This search identifies, among 8 crystals of space group R32, a crystal whose density equals 7.10 g/cm³ within 0.20 g/cm³, calculating one candidate at a time (PBE, CP2K). The mean atomic mass, already known, is listed for each candidate:

| candidate | mean atomic mass (u) |
|---|---|
| Cr3Mo3Sn2 | 85.2 |
| Ta3P2C | 102.8 |
| PtRu5 | 116.7 |
| LaYAl2O6 | 37.8 |
| Cr3Mo3Ge2 | 73.6 |
| TaNb2N3 | 68.1 |
| Cr3Mo3Si2 | 62.5 |
| Ta3Nb3Ge2 | 120.9 |

The choice is guided by earlier results for crystals of space group R32: those with a higher mean atomic mass mostly have a higher density.

The calculation begins with Cr3Mo3Ge2 and yields 8.84 g/cm³.

Too high. A lower mean atomic mass is needed, so Cr3Mo3Si2 (mean atomic mass 62.5 u) is calculated, giving 7.84 g/cm³.

This is too high, so a crystal with a lower mean atomic mass follows: LaYAl2O6 (37.8 u), giving 5.80 g/cm³.

The search ends without a match. The results so far and the guiding rule place the wanted mean atomic mass between 37.8 u and 62.5 u, but no untried candidate falls in this interval. The closest result is that of Cr3Mo3Si2, at 7.84 g/cm³.